### A wanted substitution energy among phosphorus-doped crystals

Target: a substitution energy of 0.97 eV, within 0.04 eV. Candidates: 12 phosphorus-doped crystals. I calculate them one by one with rev-vdW-DF2, in VASP.

Earlier calculations give the change in volume per atom of each candidate:

| candidate | crystal structure | defect | change in volume (%) |
|---|---|---|---|
| GaS | P6_3/mmc | P-doped, cell of 32 atoms | -0.5 |
| MoSeS | P-6m2 | P-doped, +2% biaxial strain in the (0001) plane, cell of 24 atoms | -1.5 |
| WSeS | P-3m1 | P-doped, cell of 24 atoms | -1.4 |
| Ge2SnTe2Se | P3m1 | P-doped, cell of 24 atoms | -2.0 |
| NbMo3Se8 | P-6m2 | P-doped, cell of 36 atoms | -0.9 |
| W2Se3S | P3m1 | P-doped, cell of 24 atoms | -1.3 |
| VMoTe3Se | P3m1 | P-doped, cell of 24 atoms | -2.3 |
| TiMoTe2S2 | P-6m2 | P-doped, cell of 24 atoms | -1.0 |
| PtSn2Se2S4 | P-3m1 | P-doped, cell of 36 atoms | -2.6 |
| NbW2SnS8 | P-6m2 | P-doped, cell of 36 atoms | 0.1 |
| NbWSe2S2 | P-6m2 | P-doped, cell of 24 atoms | -0.5 |
| WMoTe2SeS | P3m1 | P-doped, cell of 24 atoms | -1.5 |

My choice follows earlier results for phosphorus-doped crystals, in which the substitution energy is mostly higher where the change in volume per atom is larger. I begin with P-doped VMoTe3Se and get a substitution energy of 0.39 eV. Too low a result was obtained, and the next candidate, P-doped WSeS, was picked for its larger change in volume per atom of -1.4 %. Its result is 1.10 eV. Too high. Moving to a smaller change in volume per atom, the next choice is P-doped MoSeS (-1.5 %), which yields 1.24 eV. The result for P-doped MoSeS moved away from the target, against the rule of thumb. So the change in volume per atom is not all that counts. I continue. As the last result is too high, P-doped Ge2SnTe2Se, with a smaller change in volume per atom (-2.0 %), was calculated next and gave 0.98 eV. So this is the one, and I stop here.